For HfTi2Pb3O9 (Cmmm) I look for the pressure that brings the lattice parameter b to 17.045 Å within 0.010 Å. The runs are SevenNet-l3i5 calculations done in SevenNet 0.13.0. I can only run calculations at the following settings: 0, 2, 4 and 8 GPa.

The first run, at 8 GPa, gives 16.848 Å. So far the result is too low. It is known that pressure usually shortens the lattice parameters. This points me to 2 GPa, and that run gives 17.042 Å. This meets the target of 17.045 Å within the tolerance, so no further run is needed.